### Search among films with (010) faces for a given ionisation energy

Among 11 films with (010) faces, we look for one with an ionisation energy of 6.22 eV, to within 0.06 eV. Candidates are calculated one after another with PBE in GPAW.

For each candidate, the mean nearest-neighbour distance is already available from previous calculations:

```
candidate,crystal structure,film,mean nearest-neighbour distance (Å)
Ge2SnN4(010),P2_1/m,6.4 Å,1.85
HfSiO4(010),Cmmm,6.6 Å,1.85
Ga3SbAs2(010),Imm2,12.6 Å,2.53
Ge2SiN4(010),P2_1/m,6.1 Å,1.75
BiSbTe2S(010),C2/m,4.2 Å,2.65
Ge2TeS(010),Cm,12.1 Å,2.53
GaIn2SbAs2(010),Imm2,13.1 Å,2.59
Ge2BiSbTe5(010),Cm,9.2 Å,2.82
Al2AsP(010),Cm,9.9 Å,2.39
NaBiS2(010),Fdd2,8.8 Å,2.67
Si2GeC(010),Cm,3.4 Å,1.95
```

The choice is guided by earlier results for films with (010) faces: in these, a larger mean nearest-neighbour distance mostly comes with a lower ionisation energy.

1. The first candidate is Ge2BiSbTe5(010). Its ionisation energy comes out at 4.61 eV.
2. Too low, so a smaller mean nearest-neighbour distance is chosen: Si2GeC(010), at 1.95 Å. Result: 4.85 eV.
3. The value is below the target. The next candidate, Ge2SiN4(010), has a smaller mean nearest-neighbour distance of 1.75 Å and yields 6.18 eV.

The result is within the tolerance, so this is the crystal that was looked for.